The target is a volume per atom of 18.340 Å³ for MgAgAuSn (F-43m), within 0.040 Å³. We calculate with PBEsol in GPAW to locate the pressure that gives it. Runs are available at 0, 1.5, 3 and 4.5 GPa and at no other setting.

The search begins at 0 GPa, which gives 18.950 Å³. With the value too high, the study turns to the side that the physics favours, because pressure lowers the volume per atom. It runs 1.5 GPa and obtains 18.635 Å³. A straight line through the two latest points meets the target near 2.9 GPa. At 3 GPa, the closest available setting, we obtain 18.349 Å³. This falls inside the tolerance, and no further run is needed.